## Matching a wanted volume per atom for ZnCdO2 (P3m1) by adjusting the biaxial strain in the (0001) plane

For ZnCdO2 (P3m1), which biaxial strain in the (0001) plane brings the volume per atom to 13.536 Å³, within 0.020 Å³? Each trial is a PET-OMAD-S calculation in UPET 0.3.1. The available settings are -2.25, -1.5, -0.75 and 0 %. There are no runs at any other setting.

We start at 0 %. That gives 13.847 Å³. Current value: too high. The physics says that stretching a crystal usually gives it more volume, so the next setting is −0.75 %, and it yields 13.736 Å³. A straight line through the last two runs reaches the target at about −2.10 %. The nearest available setting is −2.25 %, which gives 13.525 Å³. That meets the target of 13.536 Å³ within the tolerance, which ends the search.

All runs so far, in the sequence in which they were made, are collected below.

| strain (%) | volume per atom (Å³) |
|---|---|
| 0 | 13.847 |
| −0.75 | 13.736 |
| −2.25 | 13.525 |